To find which of 10 crystals of space group P3m1 came to a Debye temperature of 187.3 K, within 10.0 K, candidates were calculated singly in VASP with PBEsol.

The volume per atom of each candidate, known from earlier calculations, was as follows.

```
candidate    volume per atom (Å³)
TaWC                        12.95
NaLi5P2                     15.85
AlGeP                       21.30
CsKGeF6                     17.34
MgZn3Te2Se2                 26.22
Zn3TeS2                     21.99
GeSn2Te2Se                  27.82
MgBeHg2Te4                  31.16
Mg2Cd2TeSe3                 28.81
Al4SbAs2P                   23.76
```

Among crystals of space group P3m1, a larger volume per atom had mostly gone with a lower Debye temperature in earlier results. The choice was guided by this.

For the first candidate, Al4SbAs2P, the result was 364.2 K.

Too high. The search moved to a larger volume per atom and chose MgBeHg2Te4, at 31.16 Å³, which gave 162.5 K.

A straight line through the last two results put the target at a volume per atom of about 30.25 Å³. Of the remaining candidates, Mg2Cd2TeSe3 came nearest, at 28.81 Å³, and it gave 189.3 K.

With this result the crystal sought was found, and no further candidates were calculated.